### Searching among crystals that contain selenium for a crystal with a chosen band gap

This search looks among 11 crystals that contain selenium for a band gap of 1.477 eV within 0.050 eV. Each candidate is calculated in turn with RPBE+D3 in GPAW.

Each candidate's formation energy, taken from earlier calculations, appears in the following table.

| candidate | structure | formation energy (eV/atom) |
|---|---|---|
| Al2GaInSe6 | P1 | −0.740 |
| InSe | R3m | −0.566 |
| GaSe | P6_3mc | −0.624 |
| AlGaSe3 | Cc | −0.753 |
| AlInSe3 | Cc | −0.730 |
| GaSe | rock salt | −0.438 |
| GaSe | P6_3/mmc | −0.624 |
| GaSe | zinc blende | −0.247 |
| GaSe | R3m | −0.625 |
| GaTlTeSe | R3m | −0.288 |
| InSe | zinc blende | −0.306 |

Guiding the choice is a rule from earlier results for crystals that contain selenium: as formation energy rises, band gap mostly falls.

1. Starting with GaTlTeSe, the calculation gives 0.201 eV.
2. Since the result is too low, Al2GaInSe6 is chosen next for its lower formation energy of −0.740 eV/atom, and it gives 1.351 eV.
3. The value lies below the target. A candidate with a lower formation energy is needed. AlGaSe3, at −0.753 eV/atom, gives 1.512 eV.

This crystal is the one that was looked for, and the search ends here.